## Finding the biaxial strain in the (0001) plane that gives GaAlN2 (P3m1) a target strain normal to the plane

At what biaxial strain in the (0001) plane does the strain normal to the plane of GaAlN2 (P3m1) come to -0.50 %, within 0.10 %? To find out, we ran PET-OMat-S calculations in UPET 0.3.1 at several settings. Only the settings -2.4, -1.2, +1.2 and +2.4 % are available for runs, so the search is limited to these.

Starting from -1.2 %, the result is 0.52 %. Our current value is too high. Physics points the way here: a crystal that is stretched in a plane usually gets thinner across it. Following that, we moved to +1.2 % and obtained -0.54 %. The result is within the tolerance, which completes the search after two runs.